At which strain along [1-100] under uniaxial stress does the volume per atom of BiSb3Te6 (R3m) reach 33.37 Å³, to within 0.02 Å³? We answer this with PBE+D3 calculations in CP2K 2026.2. Runs are possible only at the following settings: -3.6, -2.4, -1.2 and 0 %.

Our first run is at -3.6 %. It yields 33.11 Å³.

Our value is too low. It is known that stretching a crystal usually gives it more volume. Following that, we try -2.4 % and obtain 33.25 Å³.

A straight line through the last two runs reaches the target at about -1.4 %. The nearest available setting is -1.2 %, which gives 33.37 Å³.

That is within the tolerance, which ends the search after three runs.